## Maximum zone-centre phonon frequency without LO shift of TiC (rock salt) as a function of pressure

We want the pressure at which TiC (rock salt) has a maximum zone-centre phonon frequency without LO shift of 411.49 cm⁻¹, with a tolerance of 2.00 cm⁻¹. Each run is a GFN1-xTB calculation in tblite. Only the following settings can be used in a run: 0, 4, 8 and 12 GPa.

We start at 0 GPa. The result is 381.08 cm⁻¹. The result of the first run, made at the edge of the range of settings, was below the target. This leaves settings on one side only. Of these, 4 GPa is run next, with the result 396.69 cm⁻¹. A linear estimate from the last two runs puts the target near 7.8 GPa. We use the closest available setting, 8 GPa. It gives 411.60 cm⁻¹. This result is within the tolerance, and the search ends after three runs.